## The volume per atom of Li3P (P6_3/mmc) as a function of biaxial strain in the (0001) plane

To determine the biaxial strain in the (0001) plane that gives Li3P (P6_3/mmc) a volume per atom of 15.4 Å³ (within 0.1 Å³), I performed calculations with PBEsol in SIESTA. The available data are limited to the settings -2, -1, 0, +1 and +2 %.

I started the search at 0 %, where the value comes out as 14.8 Å³. It is known that stretching a crystal usually gives it more volume. With the current value too low, this points me towards +2 %, where the result is 15.4 Å³. That is close enough to 15.4 Å³, and the search is complete.